Runs with r2SCAN in GPAW are used to find the biaxial strain in the (100) plane at which SiGe2C (P-4m2) reaches an in-plane stress of 4.92 GPa. A deviation of up to 0.50 GPa is accepted. Runs are possible only at -2, -1, +1 and +2 %.

At +1 %, the first run yields 2.59 GPa. The value so far is too low. We know that more stretching needs more tensile stress. This points to +2 % as the next setting. It gives 4.99 GPa. This is within the tolerance of the target, 4.92 GPa. The search ends here, after two runs.